## The density of crystals that contain manganese and the choice of a suitable crystal

Using PBE in VASP, the density is calculated for one candidate after another, in order to find which of 14 crystals that contain manganese reaches 7.94 g/cm³ within 0.20 g/cm³. The candidates are listed below together with their known mean atomic mass.

```
candidate           mean atomic mass (u)
MnZnS2 (P3m1)                         46
Ba2Mn2BiSb3 (Immm)                   120
Mn3SnN (Pm-3m)                        60
LiMnF3 (Pccn)                         24
RbK2Mn2F7 (I4/mmm)                    34
TaMnSi4 (C2/m)                        58
MnFe2CoPt8 (Pmm2)                    149
Mn2ZnTe4 (spinel)                     98
Mn4FeNi5 (P4/mmm)                     57
MnZn2Cd3O6 (Cm)                       52
LiMnF3 (R-3c)                         24
Na2Mn2SbAs (P4mm)                     59
Mn3FeGe4 (R3)                         64
Mn3Fe5 (Im-3m)                        56
```

Earlier results for crystals that contain manganese show that those with a higher mean atomic mass mostly have a higher density. This guides the choice of candidates.

The first crystal calculated is MnZn2Cd3O6, with a result of 5.81 g/cm³. As the value falls short of the target, the next candidate should have a higher mean atomic mass. This is Mn3FeGe4, at 64 u, which gives 7.99 g/cm³. This lies within the tolerance, and the crystal is accordingly the one sought.